Among 11 films that contain silicon, we want the one that reaches a minimum direct gap of 0.57 eV, within 0.10 eV. We compute the minimum direct gap with LDA in VASP, one crystal after another.

We know the mean nearest-neighbour distance of every candidate from earlier calculations. The table shows them.

| candidate | crystal structure | film | mean nearest-neighbour distance (Å) |
|---|---|---|---|
| Si2N2O(110) | Cmc2_1 | 18.7 Å | 1.655 |
| Si3Cl(0001) | – | 10 Å, H-capped, Cl at the surface | 2.199 |
| ZrSiO4(110) | I4_1/amd | 9.3 Å | 1.712 |
| Si6SbN5O3(110) | – | 14 Å, Sb at the surface | 1.716 |
| HfSiO4(110) | I4_1/amd | 4.6 Å | 1.719 |
| Si3N4(0001) | P6_3/m | 5.8 Å | 1.656 |
| Ag2HgSiTe4(100) | I-42m | 9.3 Å | 2.580 |
| HfSiC2(11-20) | P3m1 | 5.0 Å | 1.899 |
| NaAlSi(100) | P4/nmm | 4.1 Å | 2.567 |
| In2Si2O7(110) | C2/m | 15.4 Å | 1.715 |
| Si2GeN4(010) | P2_1/m | 7.4 Å | 1.699 |

If we look at earlier results for films that contain silicon, a larger mean nearest-neighbour distance mostly comes with a smaller minimum direct gap. We choose the next candidate with that in mind.

We start with In2Si2O7(110), and its minimum direct gap comes out at 2.62 eV. That lands too high. We choose HfSiC2(11-20), which has a larger mean nearest-neighbour distance of 1.899 Å, and get 0.60 eV. That matches what we want, so this crystal is our answer.